In this exercise we look for the strain along [001] under uniaxial stress at which Ga2Te5 (I4/m) has a maximum zone-centre phonon frequency without LO shift of 230.76 cm⁻¹, within 0.50 cm⁻¹. The calculations are done with r2SCAN in the unnamed code. In this exercise the calculations can be carried out only at the settings -2.4, -1.2, 0, +1.2 and +2.4 %, so the answer must be chosen from among these values.

We begin at 0 % and obtain 233.01 cm⁻¹. We are above the target and do not yet know the direction to move in, so we calculate at −1.2 % as well and get 235.19 cm⁻¹.

A linear estimate from the last two points puts the target at roughly +1.2 %, so the next run is at +1.2 %, the nearest setting we can use. It yields 230.67 cm⁻¹. Since this is close enough to the target of 230.76 cm⁻¹, no further runs are needed.

For reference, every run from this exercise is collected in the following table in the order it was carried out.

| strain (%) | max. phonon at Γ, no LO shift (cm⁻¹) |
|---|---|
| 0 | 233.01 |
| −1.2 | 235.19 |
| 1.2 | 230.67 |